Band gap of ScAlIn2O6 (Cm) as a function of strain along [100] under uniaxial stress

The aim is to find the strain along [100] under uniaxial stress at which the band gap of ScAlIn2O6 (Cm) reaches 2.266 eV, within 0.004 eV. This is determined from PBE calculations in GPAW. The available settings are limited to -3, -2, -1 and 0 %.

A first run at 0 % yields 2.234 eV. Starting from an extreme setting gave a value that is too low. That leaves settings on one side only, and the next run, with -1 %, gives 2.264 eV. This run is within the tolerance. No further settings are tried.